A screen of crystals that contain cadmium for a chosen transverse speed of sound

The task is to find, among 15 crystals that contain cadmium, a crystal whose transverse speed of sound is 2.68 km/s, within 0.08 km/s. Each candidate is calculated in turn with MACE-MPA-0 as implemented in MACE.

For all candidates, the mean atomic mass is known in advance, as given in the following table.

| candidate | structure | mean atomic mass (u) |
|---|---|---|
| CdCu2GeSe2S2 | C2 | 66.8 |
| Mg2ZnCdSe4 | I-42m | 67.8 |
| In2CdTe2Se2 | Ama2 | 107.9 |
| Cd8TeSe3S4 | P3m1 | 87.0 |
| Mg2Zn2CdS5 | R3m | 45.2 |
| ZrCdO3 | R3c | 50.3 |
| CdCoSe2 | Cm | 82.3 |
| SrLi8CdB4O12 | P2/m | 18.9 |
| MgGa2In2CdO8 | Cm | 45.3 |
| RbCd3HgAs3 | Pmm2 | 106.0 |
| CdSnH2O4 | Pm | 37.1 |
| Cd2TeSe | P3m1 | 107.8 |
| Mg6ZnCdO8 | C2/m | 28.2 |
| Mg2Zn3CdO6 | P31m | 37.8 |
| Cd4Te2SeS | Pmm2 | 102.0 |

Earlier results for crystals that contain cadmium show a tendency for the transverse speed of sound to be lower when the mean atomic mass is higher. This is used to guide the selection.

The search begins with Cd4Te2SeS. Its transverse speed of sound is 1.60 km/s. With the result below the target, we continue with CdCu2GeSe2S2, whose mean atomic mass is lower at 66.8 u. It gives 2.08 km/s. A straight line through the last two results puts the target at a mean atomic mass of about 22.8 u. Of the crystals left, SrLi8CdB4O12 comes nearest, with 18.9 u, and gives 3.25 km/s. A linear estimate from the last two results places the target near a mean atomic mass of 42.2 u. The closest remaining candidate is Mg2Zn2CdS5 (45.2 u), which yields 2.55 km/s. The last two results define a straight line that reaches the target at a mean atomic mass of about 40.3 u. The nearest candidate still available is Mg2Zn3CdO6, with 37.8 u, and its result is 2.67 km/s. The result for Mg2Zn3CdO6, 2.67 km/s, is within the tolerance, which completes the search after five runs.